The question here concerns TiBr4 (C2/c): for what share of Br replaced by S is its gap between filled and empty levels equal to 0.1 eV, within 0.1 eV? I address it with PBE+D3(BJ), as implemented in GPAW. Calculations are available only at the following settings: 0, 4.17, 6.25 and 12.5 %.

The first run, at 0 %, gives 1.6 eV.

I began at one end of the range of settings, and the result there was too high. All remaining candidates lie on the opposite side, so the second run uses 6.25 %. It gives 0.4 eV.

The direction was right, the distance too small. Going on to 12.5 %, I find 0.1 eV.

This meets the target of 0.1 eV within the tolerance, which concludes the search.